Which of 8 crystals of space group I-42d has a Grüneisen parameter of 0.55, within 0.02? The Grüneisen parameter is calculated with r2SCAN in VASP 6.6.1, one candidate at a time.

Listed below is the formation energy for each candidate, taken from earlier calculations.

| candidate | formation energy (eV/atom) |
|---|---|
| SiS2 | -0.755 |
| GaCuSe2 | -0.579 |
| Cd2TeSe | -0.651 |
| Mg2TeS | -1.327 |
| Be2TeSe | -0.675 |
| Mg2TeSe | -1.252 |
| InCuSe2 | -0.562 |
| SiO2 | -3.052 |

Earlier results for crystals of space group I-42d show that those with a higher formation energy mostly have a larger Grüneisen parameter. This guides the choice.

First up: InCuSe2, with a Grüneisen parameter of 0.93.

Above target, so the search moves to a lower formation energy: Mg2TeS at -1.327 eV/atom gives 0.56.

With a result matching 0.55, this crystal is the one looked for. It took two runs.